# Selecting crystals with the rock-salt structure by their lattice parameter a

We looked for a lattice parameter a of 4.6776 Å, within 0.0600 Å, among 12 crystals with the rock-salt structure. One candidate at a time was calculated with LDA in the unnamed plane-wave code.

The following table lists the mean atomic mass, which is known for every candidate.

| candidate | mean atomic mass (u) |
|---|---|
| AgBr | 94 |
| LiCl | 21 |
| LaS | 85 |
| MnSe | 67 |
| LaTe | 133 |
| SnSb | 120 |
| TiH | 24 |
| CdO | 64 |
| ZrN | 53 |
| SnS | 75 |
| LaSe | 109 |
| ZrC | 52 |

The search is guided by a trend seen in earlier results for crystals with the rock-salt structure. In these, a higher mean atomic mass is mostly accompanied by a larger lattice parameter a. The first candidate was TiH, with a lattice parameter a of 4.1041 Å. Since the value was below the target, we chose a crystal with a higher mean atomic mass. The choice was ZrN, at 53 u, which gave 4.5252 Å. Drawing a straight line through the last two results gives a mean atomic mass of about 63 u for the target. We chose CdO, at 64 u, and obtained 4.6347 Å. It is therefore the crystal that was looked for. The search required three runs.